### Finding the pressure that gives BiSbSe3 (R3m) a chosen volume per atom

I tried to determine the pressure at which BiSbSe3 (R3m) reaches a volume per atom of 25.6 Å³, allowing a deviation of 0.1 Å³. All runs were done with PBEsol in VASP. Only 0, 2, 4 and 8 GPa could be used as settings in my runs.

At 4 GPa, where I began, the value came out as 24.2 Å³. Because pressure lowers the volume per atom, and my value was too low, I tried 2 GPa next and obtained 24.9 Å³. Using the last two runs for a linear estimate, I expected the target at roughly 0.0 GPa. At 0 GPa, the closest setting I had, the result was 25.6 Å³. Since this lies within the tolerance, I took it as the final result and stopped.

For reference, the table gives each of these runs in the sequence I ran them.

\begin{tabular}{lr}
\hline
pressure (GPa) & volume per atom (Å³) \\
\hline
4 & 24.2 \\
2 & 24.9 \\
0 & 25.6 \\
\hline
\end{tabular}